Exercise: adjusting the pressure to set the density of AgCl (rock salt)

Using the unnamed code with PBEsol, we search for the pressure at which the density of AgCl (rock salt) equals 6.97 g/cm³ within 0.10 g/cm³. The runs are restricted to -2, -1, 0, 0.9, 2.1, 4.5, 9, 15, 22.5 and 30 GPa, and no other settings can be used.

The first calculation is made at 22.5 GPa and gives 7.35 g/cm³. The value so far is too high. Since pressure raises the density, the next setting should be 4.5 GPa, which gives 6.30 g/cm³.

A straight line through the last two runs reaches the target at about 15.99 GPa. The nearest available setting is 15 GPa, which gives 6.98 g/cm³. That is within the tolerance, so the search finishes after three runs.